This search looks for the pressure that gives VGaGe2 (R3m) a mean nearest-neighbour distance of 2.697 Å, within 0.001 Å. Each run is a calculation with PBE+D3(BJ) in VASP 6.6.1. Runs were possible at a fixed set of values, namely 0, 1, 2 and 3 GPa.

At 0 GPa, the first calculation yields 2.701 Å. A known effect guides the next step: pressure usually brings the atoms closer together. The value so far is too high. So the search moves to 2 GPa. That run gives 2.688 Å. A straight line through the last two runs reaches the target at about 0.6 GPa. The nearest available setting is 1 GPa, which gives 2.695 Å. The search ends without a match. Settings 0 GPa and 1 GPa are neighbours, and the target of 2.697 Å lies between their results. Neither result is within the tolerance, though. The closer of the two is 1 GPa, at 2.695 Å. A straight line between them would reach the target at about 0.7 GPa.